Using MACE-MPA-0 in MACE, we look for the share of Mg replaced by Zn at which the lattice parameter a of MgO (rock salt) comes to 4.3347 Å, with a tolerance of 0.0040 Å. Our runs are limited to the settings 0, 25, 50, 75 and 100 %.

We start at 25 % and obtain 4.2783 Å. The result falls short of the target. To find the direction, we need a second run, and at 75 % it gives 4.3201 Å. A straight line through the last two runs reaches the target at about 92 %. The nearest available setting is 100 %, which gives 4.3344 Å. The search stops here, with three runs in total, because this value matches 4.3347 Å closely enough.